The aim was to find the pressure that brings the lattice parameter c of SeCO (R3m) to 5.811 Å, within a tolerance of 0.020 Å, on the basis of HSE06+D3 calculations carried out in VASP. Runs can be carried out only at 0, 1, 2 and 4 GPa, with no intermediate settings.

We began at 1 GPa, which yields 5.892 Å.

With the current value too high, the choice of the next setting follows from the fact that pressure usually shortens the lattice parameters. Accordingly, 2 GPa is calculated next and yields 5.814 Å. The value is within the tolerance, which ends the search.